At which biaxial strain in the (0001) plane does SiC (P-6m2) reach a mean nearest-neighbour distance of 1.855 Å, to within 0.003 Å? This is settled by rev-vdW-DF2 calculations run in Quantum ESPRESSO. Of all possible settings, only 0, +1.2, +2.4 and +3.6 % can be used in a run.

At +1.2 %, the first calculation returns 1.811 Å. With the value too low and the fact that stretching a crystal usually moves its atoms apart, +3.6 % is the next setting to run. It yields 1.854 Å. This meets the tolerance. Search finished.